The pressure at which TiNiSn (half-Heusler) has a lattice parameter a of 5.8068 Å (tolerance 0.0050 Å) is determined from a series of r2SCAN calculations with GPAW. Calculations are available only at 0, 2.5, 5 and 7.5 GPa.

Run 1: 0 GPa, result 5.9035 Å. The result is too high. The next setting, 2.5 GPa, was taken on the side indicated by the fact that pressure usually shortens the lattice parameters. It gave 5.8694 Å. A straight line through the last two results puts the target near 7.1 GPa. At 7.5 GPa, the nearest setting available, the value is 5.8086 Å. This satisfies the tolerance for the target value 5.8068 Å, and the search ends after three runs.